Selecting from crystals that contain oxygen by shear modulus

The target is a shear modulus of 86.97 GPa, with a tolerance of 4.00 GPa. We compute candidates from 11 crystals that contain oxygen one after the other, using PBEsol in SIESTA.

The table below lists the formation energy of each candidate from earlier calculations.

```
candidate,structure,formation energy (eV/atom)
K3IO,Pm-3m,-1.4562
CaSO4,F-43m,-2.1301
YCuO2,R-3m,-2.4524
GeSnO4,Cmmm,-1.7286
ZnCoSeO,P3m1,-0.3667
SrHfO3,cubic perovskite,-3.5344
ZnSO4,F-43m,-1.3213
BaGe2PbO6,Fm-3m,-1.8508
AlGaIn2O6,P-6m2,-2.1640
Na2SnO3,Cmcm,-1.6545
Zn2Cd2GeSnO8,Pmm2,-1.4741
```

Among crystals that contain oxygen, a higher formation energy has mostly gone together with a lower shear modulus in earlier results, and the search makes use of this. We start with CaSO4. The calculation gives 4.32 GPa. This is too low, so we take a crystal with a lower formation energy next: SrHfO3, whose formation energy is -3.5344 eV/atom. It gives 107.26 GPa. To lower the result, we pick YCuO2, whose formation energy is higher at -2.4524 eV/atom. The calculation gives 32.49 GPa. We end the search after three runs with no crystal found. Applied to the values obtained, the rule that guides the search requires a formation energy between -3.5344 eV/atom and -2.4524 eV/atom. All untried candidates lie outside this window. The closest value is SrHfO3's, 107.26 GPa.